## Screening crystals that contain nitrogen for one particular effective electron mass

The task is to find, among 8 crystals that contain nitrogen, one with an effective electron mass of 0.813 mₑ, give or take 0.030 mₑ. Each candidate is calculated in turn with OFR2 in VASP. The following table shows the band gap of each candidate. These values come from earlier calculations.

<table>
<tr><th>candidate</th><th>structure</th><th>band gap (eV)</th></tr>
<tr><td>B2PN</td><td>Pmn2_1</td><td>0.5</td></tr>
<tr><td>ZnCN2</td><td>R-3m</td><td>2.0</td></tr>
<tr><td>Sc2C3N6</td><td>C2/m</td><td>1.8</td></tr>
<tr><td>Ga3BP2N2</td><td>P-4m2</td><td>0.3</td></tr>
<tr><td>Y2C3N6</td><td>C2/m</td><td>2.4</td></tr>
<tr><td>YScC3N6</td><td>Cm</td><td>2.1</td></tr>
<tr><td>Mg3BN3</td><td>P4/mmm</td><td>0.3</td></tr>
<tr><td>Ti2N2O</td><td>Cmc2_1</td><td>2.2</td></tr>
</table>

In earlier results for crystals that contain nitrogen, those with a larger band gap mostly had a larger effective electron mass. This rule shapes which candidate comes next.

The first calculation is for Ti2N2O. It yields 0.938 mₑ. The result is too high. The next pick is Sc2C3N6, with a smaller band gap of 1.8 eV. It returns 0.815 mₑ. It lies within the tolerance, so this is the crystal that was sought. The search took two runs.